**Matching a desired Young's modulus within a set of crystals that contain lutetium**

The task is to pick, from 11 crystals that contain lutetium, a crystal with a Young's modulus of 122.1 GPa within 9.0 GPa. We calculate the Young's modulus with PET-OMat-S in UPET, one candidate at a time.

Earlier calculations provide the mean nearest-neighbour distance of each candidate, and we list these values here.

```json
[
  {"candidate": "LuYV2O8", "structure": "I-4", "mean nearest-neighbour distance (Å)": 1.853},
  {"candidate": "BaLu2Zr", "structure": "P-6m2", "mean nearest-neighbour distance (Å)": 3.312},
  {"candidate": "LaLuAl2O6", "structure": "P-3m1", "mean nearest-neighbour distance (Å)": 1.951},
  {"candidate": "Lu2O3", "structure": "P-3m1", "mean nearest-neighbour distance (Å)": 2.215},
  {"candidate": "LuV2BiO8", "structure": "I-4", "mean nearest-neighbour distance (Å)": 1.862},
  {"candidate": "Lu5Y2GaN8", "structure": "P4/mmm", "mean nearest-neighbour distance (Å)": 2.321},
  {"candidate": "Lu5Sn3", "structure": "P6_3/mcm", "mean nearest-neighbour distance (Å)": 3.052},
  {"candidate": "Cs2LuAuI6", "structure": "P4/mmm", "mean nearest-neighbour distance (Å)": 3.154},
  {"candidate": "LuSc3Os8", "structure": "P3m1", "mean nearest-neighbour distance (Å)": 2.725},
  {"candidate": "LuScAl2O6", "structure": "P-3m1", "mean nearest-neighbour distance (Å)": 1.934},
  {"candidate": "Lu2Sc6CN", "structure": "Fm-3m", "mean nearest-neighbour distance (Å)": 2.509}
]
```

The choice is guided by a trend seen in earlier results for crystals that contain lutetium: a larger mean nearest-neighbour distance mostly comes with a lower Young's modulus.

The first candidate is LuV2BiO8, and its Young's modulus comes out as 139.1 GPa.

The value lies above the target, so the next candidate should have a larger mean nearest-neighbour distance. We choose LaLuAl2O6 (1.951 Å) and obtain 178.8 GPa.

The result for LaLuAl2O6 moved away from the target, against the rule of thumb, so the mean nearest-neighbour distance is evidently not all that matters. Since the result is too high, we move to Lu2O3, whose mean nearest-neighbour distance of 2.215 Å is larger. Its result is 125.9 GPa.

The result agrees with 122.1 GPa within the tolerance, so this is the crystal that was sought.